Which biaxial strain in the (001) plane brings the volume per atom of HfN (zinc blende) to a set value?

You vary the biaxial strain in the (001) plane for HfN (zinc blende) until its volume per atom comes to 14.202 Å³ within 0.030 Å³. The calculations run in VASP with PBEsol. For this task, you pick your runs from -2.4, -1.2, 0, +1.2 and +2.4 % and from nothing else.

The first run, at +2.4 %, gives 14.685 Å³.

So far the result is too high. We know that stretching a crystal usually gives it more volume. This tells us which side to search, and the next run uses 0 %, which gives 14.353 Å³.

Drawing a straight line through the last two results puts the target near −1.1 %. The run at −1.2 %, the nearest setting, gives 14.184 Å³.

The value is within the tolerance, and the search ends after three runs.

The table below lists every run described above, in the order in which they were made.

```
strain (%)	volume per atom (Å³)
2.4	14.685
0	14.353
-1.2	14.184
```